**On the pressure required for a given band gap of CSO (R3m)**

Calculations with r2SCAN, performed in Quantum ESPRESSO 7.5, are used to determine the pressure at which CSO (R3m) attains a band gap of 4.812 eV, to within 0.030 eV. Prior to these calculations, all structures were relaxed with HSE06+D3. The set of settings at which calculations were possible is limited to 0, 1, 2 and 3 GPa.

At 0 GPa, the initial run yields 5.350 eV. A value that is too high at an extreme setting leaves only one direction open. Accordingly, 1 GPa was examined next, and it gave 5.113 eV. A linear estimate from the last two runs places the target near 2.3 GPa. The closest setting that can be used is 2 GPa, and there the value is 4.951 eV. The last two results, joined by a straight line, indicate a setting of about 2.9 GPa. The next run uses the closest available value, 3 GPa, and gives 4.812 eV. This value meets the target of 4.812 eV within the tolerance, so no further runs are required.